Screening crystals that contain gallium by band gap

Using PBEsol+D3(BJ) in VASP 6.6.1, I calculate the band gap of 12 crystals that contain gallium one at a time until one gives 1.51 eV within 0.06 eV. Before these calculations, the structures were relaxed with r2SCAN.

I already have the mean atomic mass for every candidate, as listed here.

```
candidate	mean atomic mass (u)
GaAlP2 (Cm)	39.66
AlGaTe3 (C2/m)	95.90
GaAlAs2 (Cm)	61.64
GaInCdO4 (R3m)	51.56
Al4GaAs5 (Cm)	55.23
Al2GaAs3 (P3m1)	58.08
GaIn3S6 (R3)	60.65
Al3GaO6 (R-3)	24.67
GaIn5AsP5 (Pmm2)	72.80
AlGaIn2AsP3 (Cm)	61.77
AlGaIn2AsN3 (Cm)	55.41
GaIn5BiP5 (Pmm2)	83.97
```

In earlier results for crystals that contain gallium, the band gap mostly falls as the mean atomic mass rises, so a higher mean atomic mass points to a smaller band gap. I picked candidates on that basis. For AlGaIn2AsP3, the first candidate, I get 0.78 eV. To bring the value up, I pick GaInCdO4, with a lower mean atomic mass (51.56 u), and get 0.64 eV. The result for GaInCdO4 moved away from the target, against the rule of thumb, so the mean atomic mass is not all that counts. I continue the search. Since the value is below the target, I choose GaAlP2, whose mean atomic mass is lower at 39.66 u. Its result is 1.55 eV. This is the crystal I was looking for.